Which biaxial strain in the (001) plane gives Ti2Ag5F13 (C2/m) a volume per atom of 13.505 Å³, within 0.008 Å³? Each run is a PET-MAD-S 1.6 calculation in UPET. Only the settings 0, +0.5, +1 and +1.5 % are open for runs.

At 0 % the calculation gives 13.454 Å³. The value so far is too low. Since stretching a crystal usually gives it more volume, the next setting is +1 %, which gives 13.559 Å³.

On a straight line through the last two runs, the target falls at about +0.49 %. The run at +0.5 %, closest to that, gives 13.505 Å³. That is near enough to 13.505 Å³, so the search ends after three runs.

All runs described above are listed below in the order in which they were made.

\begin{tabular}{lr}
\hline
strain (\%) & volume per atom (Å³) \\
\hline
0 & 13.454 \\
1 & 13.559 \\
0.5 & 13.505 \\
\hline
\end{tabular}